Task: find which of 12 crystals of three elements has a Young's modulus of 83.2 GPa within 10.0 GPa, calculating the Young's modulus with PET-MAD-S 1.6 in UPET for one candidate at a time.

The table lists the mean nearest-neighbour distance of every candidate, as known from earlier calculations.

<table>
<tr><th>candidate</th><th>mean nearest-neighbour distance (Å)</th></tr>
<tr><td>Cd5PbTe6 (C2/m)</td><td>3.0543</td></tr>
<tr><td>GeSn3Pb2 (Imm2)</td><td>2.8137</td></tr>
<tr><td>HfTa3C4 (Pm-3m)</td><td>2.2487</td></tr>
<tr><td>ScAlN2 (P-4m2)</td><td>1.9669</td></tr>
<tr><td>Cu3Ag3Sn2 (Pmm2)</td><td>2.7480</td></tr>
<tr><td>CsTlI2 (P-3m1)</td><td>3.6357</td></tr>
<tr><td>Ti2N2O (I4/mmm)</td><td>1.8876</td></tr>
<tr><td>CaWO4 (I4_1/amd)</td><td>1.8743</td></tr>
<tr><td>Zn3Pt3Sn2 (Pmm2)</td><td>2.6366</td></tr>
<tr><td>VPdPt (Pmmn)</td><td>2.6547</td></tr>
<tr><td>Hf4BC3 (Pm-3m)</td><td>2.3412</td></tr>
<tr><td>Al6Cu3Pt (Pm)</td><td>2.4625</td></tr>
</table>

In earlier results for crystals of three elements, mean nearest-neighbour distances and Young's moduli mostly move in opposite directions, a larger mean nearest-neighbour distance going with a lower Young's modulus. This guides the choice.

First: Hf4BC3, giving 375.1 GPa. The result is too high. CsTlI2, with the larger mean nearest-neighbour distance of 3.6357 Å, follows and gives 13.0 GPa. Too low. Next is Cd5PbTe6, whose mean nearest-neighbour distance is smaller (3.0543 Å). Result: 56.7 GPa. The last two results, joined by a straight line, point to a mean nearest-neighbour distance near 2.7017 Å. Cu3Ag3Sn2, at 2.7480 Å, comes nearest and gives 75.0 GPa. The result meets 83.2 GPa within the tolerance, and this crystal is the one looked for.